## Search over biaxial strain in the (0001) plane for a target volume per atom of TaSe2 (R-3m)

For TaSe2 (R-3m), the question was at which biaxial strain in the (0001) plane its volume per atom would equal 22.6 Å³, within 0.1 Å³. It was answered with rev-vdW-DF2 calculations run in Quantum ESPRESSO. Runs were possible only at -1.6, -0.8, 0, +0.8 and +1.6 %.

The first calculation was done at 0 % and gave 22.3 Å³. The last value was too low. The next setting, +1.6 %, was taken from the side indicated by the fact that stretching a crystal usually gives it more volume, and the run gave 22.9 Å³.

The straight line through the two latest points met the target at about +0.80 %. At +0.8 %, the nearest available setting, the result was 22.6 Å³. The run at +0.8 % gave 22.6 Å³, close enough to 22.6 Å³, so no further runs were made. The search took three runs.